Which of 13 crystals that contain iron reaches a volume per atom of 15.10 Å³, within 0.20 Å³, is settled by calculation. With PBEsol in VASP, the candidates are treated one at a time. For every candidate the mean atomic mass is already known, and the table below lists it.

```
candidate              mean atomic mass (u)
FeIr2Sn (Heusler)                     139.7
Li3FeN2 (Ibam)                         17.4
Mn7Fe3Co2 (P-4m2)                      55.8
MnFe2Pd4Pt5 (Pmm2)                    130.6
Al2FeCo3 (P-3m1)                       47.8
Fe7CoPt8 (Cmmm)                       125.7
Fe3Co3Pd (R3)                          64.4
FeNiPd2 (P2/m)                         81.8
Be2Fe2CoNiSi2 (P-4m2)                  37.9
FeCoPtRh (Pmmm)                       103.2
Fe3Ni2Pt (Pmma)                        80.0
NbFe6Sn6 (P6/mmm)                      87.7
Fe3NiPt3Ir (P2/m)                     125.5
```

For crystals that contain iron, previous results indicate that the mean atomic mass and the volume per atom tend to rise together, those with a higher mean atomic mass mostly having a larger volume per atom. We use this to pick candidates. We begin with Fe3Co3Pd and obtain 11.48 Å³. To bring the value up, we move to a higher mean atomic mass and take MnFe2Pd4Pt5, at 130.6 u. The calculation gives 14.25 Å³. The result lies below the target. We therefore turn to a crystal with a higher mean atomic mass, namely FeIr2Sn (139.7 u), and obtain 15.00 Å³. With this, the crystal that matches the target of 15.10 Å³ has been found.